We looked for the pressure at which the mean nearest-neighbour distance of ScGaCu2O4 (P-3m1) comes to 1.8705 Å, give or take 0.0020 Å. All runs were done with MACE-MPA-0+D3(BJ) in MACE 0.3.16. Keep in mind that results exist only at 0, 3, 6 and 12 GPa.

The search begins at 0 GPa, with a result of 1.9066 Å. The value so far is too high. Since pressure usually brings the atoms closer together, the next setting to try is 3 GPa, which gives 1.8957 Å. A linear estimate from the last two runs points to about 9.9 GPa. We use 12 GPa, the closest setting available, and get 1.8696 Å. That is within the tolerance, so the search stops here.